## LiCl (rock salt): the share of Cl replaced by Br that gives a wanted transverse speed of sound

Using Quantum ESPRESSO and PBE, we sought the share of Cl replaced by Br at which the transverse speed of sound of LiCl (rock salt) comes to 2.77 km/s, with a tolerance of 0.05 km/s. Runs are available only at 0, 25, 50, 75 and 100 %.

A first calculation at 0 % yields 3.15 km/s. Since the first run was already at an end of the range and came out too high, all remaining settings lie on one side. 50 % is next and gives 2.52 km/s. From a straight line through the last two runs, the estimate is 30 %. The run at 25 %, nearest to it, gives 2.78 km/s. The target, 2.77 km/s, is met within tolerance, and the search ends.